Finding the biaxial strain in the (001) plane that gives SrCl2 (fluorite) the strain normal to the plane we want

Our task is to find the biaxial strain in the (001) plane at which SrCl2 (fluorite) has a strain normal to the plane of 1.86 %, within 0.20 %. We shall do this by running CHGNet 0.3.0 calculations in the chgnet package. Each calculation has to use one of the settings listed here: -2, -1, +1 and +2 %.

Our first calculation is at +1 %. The result is -0.76 %. So far the value is too low. Since a crystal that is stretched in a plane usually gets thinner across it, the next setting to try is -1 %, which gives 0.89 %.

Using a linear estimate based on the last two runs, the target should lie at about -2.2 %. We try -2 %, the nearest available setting, which gives 1.89 %. The result is close enough to the target value of 1.86 %, so no further runs are needed.